Calculations with PBE0, carried out in VASP for one candidate after another, are used to find which of 12 crystals of three elements has a band gap of 1.681 eV within 0.200 eV. Before these calculations, all structures were relaxed with PBEsol.

As a guide, the known mean atomic mass of each candidate is collected in the table that follows.

| candidate | structure | mean atomic mass (u) |
|---|---|---|
| Ca3BiN | Pm-3m | 69 |
| Sn4Se5S3 | P1 | 80 |
| ScGaN2 | P-3m1 | 36 |
| CaZnF4 | Cmmm | 30 |
| Na5ReO6 | C2/m | 33 |
| ScBiO3 | P6_3/mmc | 60 |
| MgHg4S5 | I-4m2 | 99 |
| HfTi3O8 | Pm | 38 |
| Li3BiS3 | R3c | 47 |
| Al5As4P | R3m | 47 |
| Ga2AsP | P-4m2 | 61 |
| DyTaO4 | P2/c | 68 |

In the search that follows, one guide is the trend seen earlier for crystals of three elements: where the mean atomic mass is higher, the band gap is mostly smaller.

1. A first calculation, for HfTi3O8, yields a band gap of 5.249 eV.
2. The result lies above the target. The next candidate therefore has a higher mean atomic mass, namely Sn4Se5S3 at 80 u, and gives 2.949 eV.
3. Above the target as it is, this result calls for a crystal with a higher mean atomic mass. The choice falls on MgHg4S5, with 99 u, which gives 1.578 eV.

This crystal is the one sought, and the search ends after three runs.